At which biaxial strain in the (010) plane does the in-plane stress of Al5CoCu (Cm) reach 0.59 GPa, within 0.10 GPa? This is determined by calculations with PBEsol in GPAW. Calculations can be carried out at -1, -0.5, +0.5 and +1 % and at no other settings.

At -0.5 %, -0.65 GPa is obtained.

Result so far: too low. It is known that more stretching needs more tensile stress. Accordingly, +1 % was run next and gave 1.36 GPa.

By a straight line through the two latest results, the target lies at about +0.43 %. The run at +0.5 %, nearest to it, gives 0.65 GPa.

The result lies within the tolerance of the target, so the search was ended after three runs.